Among 13 crystals of 5 elements, we are looking for one with a formation energy of -0.734 eV/atom, within 0.100 eV/atom. We compute the formation energy for one crystal after another, using PBE in SIESTA.

From earlier calculations, we already know the volume per atom of each candidate:

\begin{tabular}{lrr}
\hline
candidate & structure & volume per atom (Å³) \\
\hline
NaLiH4Cl2O2 & Cmcm & 12.8 \\
Rb2LuYMg8Sb8 & C2/m & 30.2 \\
BaCaTiNbO6 & Pmmm & 13.0 \\
Al2GaIn3Sb3As3 & Cm & 30.1 \\
Al2Ga6Sb2AsP5 & Pm & 23.8 \\
CaLi2MgP2O8 & P-3 & 10.8 \\
LaYTaNbO8 & C2 & 13.4 \\
Ga4In4Sb3As3P2 & C2 & 28.5 \\
KNaTaNbO6 & Pmmm & 12.9 \\
Zn4SiGe2SnN8 & P1 & 12.1 \\
NaCaSiHO4 & P2\_1 & 11.9 \\
Al3Ga2InPN5 & Cm & 13.5 \\
SrCaTiNbO6 & Pmmm & 12.6 \\
\hline
\end{tabular}

Earlier results give a useful rule for crystals of 5 elements: where the volume per atom is larger, the formation energy is mostly higher as well. We let this guide the choice.

The first candidate is CaLi2MgP2O8, which gives -2.541 eV/atom. With the value below the target, Al2Ga6Sb2AsP5 is tried next for its larger volume per atom of 23.8 Å³. The result is -0.331 eV/atom. The result exceeds the target, so a smaller volume per atom is needed. Al3Ga2InPN5 has 13.5 Å³ and gives -0.674 eV/atom. So this crystal is the one we wanted, and we are done.